The thickness of a film with (001) faces at which the mean nearest-neighbour distance of LaBiO4 (C2/c) reaches 2.181 Å, within 0.001 Å, is determined from MACE-MPA-0 calculations performed with MACE 0.3.16. The accessible settings were limited to 4.1, 6.2, 8.3 and 10.3 Å, and no intermediate values were considered.

The search is started at 10.3 Å, where 2.178 Å is obtained. The value from the first run at an extreme setting was found to be too low, which left settings on one side only. 6.2 Å was taken next and gave 2.181 Å. The tolerance is therefore satisfied, and the search was completed after two runs.